At which biaxial strain in the (100) plane does the volume per atom of WMo (Cmmm) come to 15.812 Å³, within 0.020 Å³? We settle this by calculations with PBEsol in GPAW. Calculations are available only at the following settings: 0, +0.8, +1.6 and +2.4 %.

At 0 %, the first run gives 15.507 Å³. With the result too low, we can rely on a simple physical fact: stretching a crystal usually gives it more volume. The setting that this suggests next is +1.6 %, and it gives 15.818 Å³. Since this agrees with 15.812 Å³ within the tolerance, the search is complete after two runs.